# Finding a crystal with a set density among crystals of space group I-42m

The question is which of 14 crystals of space group I-42m has a density of 6.293 g/cm³, within 0.100 g/cm³. I answer it by calculating the candidates one after another with rigid-ion Morse in LAMMPS. The mean atomic mass of each candidate is already known and is listed below.

\begin{tabular}{lr}
\hline
candidate & mean atomic mass (u) \\
\hline
Zr3SnO8 & 43.36 \\
ZrSn3O8 & 47.95 \\
Zr2GeSnO8 & 41.81 \\
CaLi2GeO4 & 23.82 \\
Ba6SiSnO10 & 62.82 \\
SrAl2SnO6 & 35.63 \\
Ba6SiGeO10 & 60.26 \\
CaLi2SiO4 & 18.25 \\
GeSn3O8 & 46.40 \\
SrCaZr2O6 & 40.61 \\
BaSrZr2O6 & 50.34 \\
SrMgTi2O6 & 30.37 \\
Zr2TiSnO8 & 39.75 \\
BaCaSn2O6 & 51.08 \\
\hline
\end{tabular}

For crystals of space group I-42m, the density is mostly higher where the mean atomic mass is higher, according to earlier results. This guided my choice. Starting with CaLi2SiO4, I get 2.901 g/cm³ for the density. Since the result is too low, I moved to BaCaSn2O6, whose mean atomic mass is higher at 51.08 u. The result is 6.356 g/cm³. This is the crystal I was looking for, so the search ends after two runs.